# Density across crystals that contain titanium: looking for a match to the target

The goal here is to find, among 10 crystals that contain titanium, one with a density of 4.212 g/cm³, within 0.080 g/cm³. Candidates were calculated one after another with LDA in SIESTA.

We already know the mean atomic mass for all candidates, as shown below.

```
candidate,mean atomic mass (u)
ZrTi3Te3Se5 (P3m1),84
Ti3W5 (Im-3m),133
Ti5SiC6 (P31m),28
HfTiSi4 (Amm2),56
ZrTi2NiSi4 (Pmm2),45
Ti4AlN3 (P6_3/mmc),33
MgTiSe3 (R-3),62
TiNbSeS3 (P3m1),53
ZrTiSe4 (P-4m2),76
TiSnN2 (R-3m),49
```

Earlier data on crystals that contain titanium point the way here. Those with a higher mean atomic mass mostly show a higher density. The first candidate is HfTiSi4, whose density comes out at 6.414 g/cm³. Too high, so we looked for a lower mean atomic mass. The choice is Ti4AlN3, whose mean atomic mass is 33 u, and the result is 4.966 g/cm³. Since the value is too high, the next candidate should have a lower mean atomic mass. That is Ti5SiC6, at 28 u, and it yields 4.166 g/cm³. This crystal is the one we were looking for, so the search stops here.